The aim here is to find the biaxial strain in the (001) plane at which Si5GeN8 (Pm) has a density of 3.430 g/cm³, within 0.006 g/cm³. The density was calculated with PET-OMat-S in UPET. The setting can take only the values 0, +1, +2 and +3 %, and no other values were available for the calculations.

The search begins at 0 %, with a result of 3.522 g/cm³. At this point the value is too high. It is known that stretching a crystal usually lowers its density. Following this, we chose +1 %, which gives 3.477 g/cm³.

Fitting a straight line to the last two points gives an estimate of about +2.0 %. The next run is at the nearest available setting, +2 %, and gives 3.434 g/cm³. This is within the tolerance of the target, and the search ends here.